Finding the biaxial strain in the (001) plane that gives Si2GeSn (P-4m2) a desired strain normal to the plane

Suppose we need the strain normal to the plane of Si2GeSn (P-4m2) to be 0.6 %, within 0.1 %. Calculations with LDA in VASP tell us which biaxial strain in the (001) plane achieves this. Calculations are available only at the following settings: -1.5, -0.75, +0.75 and +1.5 %.

At −1.5 %, the first run gives 1.3 %. With the result too high, we can rely on a simple physical fact: a crystal that is stretched in a plane usually gets thinner across it. The setting that this suggests next is +0.75 %, and it gives −0.6 %. From a linear estimate based on the last two runs, the target should be reached near −0.67 %. The closest setting we can use is −0.75 %, and it yields 0.6 %. This is close enough to 0.6 % to end the search, which took three runs in total.